Which of 13 crystals of space group P3m1 has a Debye temperature of 690 K, within 20 K? The Debye temperature is calculated with r2SCAN in the unnamed plane-wave code, one candidate at a time. Earlier calculations give the following values of volume per atom for the candidates.

```
candidate	volume per atom (Å³)
In4SbAs2P	29.406
Ge11Pb	24.209
ScAl2InN4	12.655
AlCuIr2	13.598
TiAlCu	14.643
Zr2MoC2N	11.878
Al2CuAu	15.235
SiC7	6.811
ZnBeTeSe	22.672
BeCdHgSe3	24.941
GaCuAg	15.016
MoSiC2	11.542
GaNiCu	12.245
```

For crystals of space group P3m1, earlier results suggest that a larger volume per atom usually comes with a lower Debye temperature, so the choice follows that trend.

We start with Ge11Pb, which gives 314 K.

Since the value falls short of the target, we turn to a crystal with a smaller volume per atom, Al2CuAu (15.235 Å³). Its result is 247 K.

The result for Al2CuAu moved away from the target, contrary to the rule of thumb. The volume per atom is therefore not all that determines the result. The search continues. Since the value falls short of the target, we turn to a crystal with a smaller volume per atom, SiC7 (6.811 Å³). Its result is 1755 K.

The last two points, taken on a straight line, give about 12.760 Å³ as the volume per atom for the target. The nearest remaining crystal is ScAl2InN4, at 12.655 Å³, and it yields 563 K.

Joining the last two results by a straight line gives a volume per atom of about 12.032 Å³ for the target. Among those left, Zr2MoC2N is closest, at 11.878 Å³, and it gives 684 K.

Since this value is within the tolerance of the target, the crystal is the one sought, found after five runs.